The biaxial strain in its plane at which HfTeSe (single layer) reaches a given maximum zone-centre phonon frequency without LO shift

The task is to find the biaxial strain in its plane at which HfTeSe (single layer) has a maximum zone-centre phonon frequency without LO shift of 198.85 cm⁻¹, within 1.00 cm⁻¹. The runs use PBE in GPAW 26.7.0. Only the following settings are available: 0, +1.2, +2.4 and +4.8 %.

First run: 0 %, giving 205.27 cm⁻¹. A value that is too high at an end setting leaves one direction open. The search takes that direction. +1.2 % gives 198.31 cm⁻¹. The target was 198.85 cm⁻¹. This result is within the tolerance, so the search ends. Exactly 198.85 cm⁻¹ lies at roughly +1.11 %, by interpolation between the runs.